## Adjusting biaxial strain in the (110) plane to reach a set volume per atom for Ba2AgSb (Heusler)

Question: at which biaxial strain in the (110) plane does the volume per atom of Ba2AgSb (Heusler) reach 35.16 Å³, within 0.05 Å³? Answered by calculations with PBE+D3(BJ) in CP2K. Settings that can be run are limited to -1, -0.5, 0, +0.5 and +1 %.

Run 1, at 0 %, gives 34.94 Å³. With the value too low, +0.5 % is taken next, since stretching a crystal usually gives it more volume. Obtained: 35.17 Å³. That meets the target 35.16 Å³ within tolerance. Search stopped after two runs. Exactly 35.16 Å³ would lie at about +0.478 %, interpolated from the runs.